We want the electron affinity of SiGe (zinc blende) at 3.400 eV, within 0.040 eV. Calculations with optB88-vdW in CP2K tell us which thickness of a hydrogen-capped film with (110) faces achieves this. All structures here are relaxed beforehand with PBEsol. We restrict the search to 3.9, 7.8, 11.8 and 15.7 Å, since these are the only settings at which a run is possible.

The first run, at 15.7 Å, gives 3.626 eV. Our first choice is the setting at one end of the range, and the result is too high. Only one side is left to search. We continue with 11.8 Å, which gives 3.535 eV. The direction is right and the step too short, so we continue to 3.9 Å and obtain 2.866 eV. The runs at 3.9 Å and 11.8 Å lie on either side of the target. We therefore calculate at 7.8 Å and find 3.380 eV. With this value inside the tolerance, the search is complete after four runs.